The aim is to find the pressure at which MgSe (rock salt) attains a density of 4.267 g/cm³, to within 0.020 g/cm³. Calculations with PBEsol in CP2K provide the answer. Runs are available at 0, 1.5, 3, 4.5 and 6 GPa and at no other settings.

We begin at 0 GPa and obtain 4.072 g/cm³. The value so far is too low. Since pressure raises the density, the search moves to 1.5 GPa, which gives 4.168 g/cm³. Drawing a straight line through the two latest results puts the target near 3.0 GPa. At 3 GPa, the closest setting on offer, the result is 4.258 g/cm³. The value now falls within the tolerance, which ends the search after three runs.